# The share of Hf replaced by Zr needed for a chosen formation energy in Hf2VRe3 (P6_3/mmc)

The question is at which share of Hf replaced by Zr the formation energy of Hf2VRe3 (P6_3/mmc) reaches -0.3859 eV/atom, within 0.0020 eV/atom. We answer it with PBE calculations in GPAW. The available runs are at 0, 25, 50, 75 and 100 % only.

The first calculation is at 0 %, and it gives -0.4086 eV/atom. The first run used a setting at the end of the range. Its result was too low. Only settings on one side remain. The next run uses 25 %. It gives -0.4009 eV/atom. From the last two runs, a straight line gives about 74 %. Closest available is 75 %, which gives -0.3850 eV/atom. The result matches -0.3859 eV/atom within the tolerance, which ends the search after three runs.

For reference, the table collects all runs from above in the order they were carried out.

| share replaced (%) | formation energy (eV/atom) |
|---|---|
| 0 | -0.4086 |
| 25 | -0.4009 |
| 75 | -0.3850 |